Task: find the share of S replaced by Se at which the lattice parameter a of Cr3Ag2TeS6 (P-62m) reached 5.547 Å, within 0.004 Å. Calculations were run with PBEsol in VASP 6.6.1. Settings available for the runs: 0, 16.7, 66.7, 83.3 and 100 %. Nothing in between could be run.

The series began at 0 %, with a result of 5.380 Å. The first run had used a setting at one end of the range, and its result was too low. Only settings on one side were left, so 16.7 % came next. It gave 5.425 Å. A straight line through the last two runs reached the target at about 62 %. The nearest available setting was 66.7 %, which gave 5.538 Å. The last step went the right way but not far enough, so the next run was at 83.3 %, further on. It gave 5.547 Å. With 5.547 Å at 83.3 %, the target was met. Search complete after four runs.